I want to know at which share of Co replaced by Pt the density of states near the Fermi level of TaCo6W (P-6m2) reaches 0.88 states/eV per atom, within 0.01 states/eV per atom. I answer this with PBEsol calculations in VASP 6.6.1. The available runs cover 0, 5.56, 8.33 and 16.67 % and nothing in between.

The run at 16.67 % comes out at 0.78 states/eV per atom. My first run used a setting at one end of the available range, and the value came out too low. That left only the settings on one side. I ran 5.56 % next, and it gave 0.88 states/eV per atom. That is close enough, so no further runs were needed.